The goal is to find the strain along [001] under uniaxial stress that brings the volume per atom of TiGa5Co (P4/mmm) to 15.405 Å³, with a tolerance of 0.010 Å³. Each run is a PBE calculation in VASP. In this exercise, calculations are limited to -2, -1, 0, +1 and +2 %.

At 0 %, the first calculation gives 15.458 Å³. We move to -1 %, since the value so far is too high and stretching a crystal usually gives it more volume. This run gives 15.402 Å³. That meets the target of 15.405 Å³ within the tolerance, and the search ends.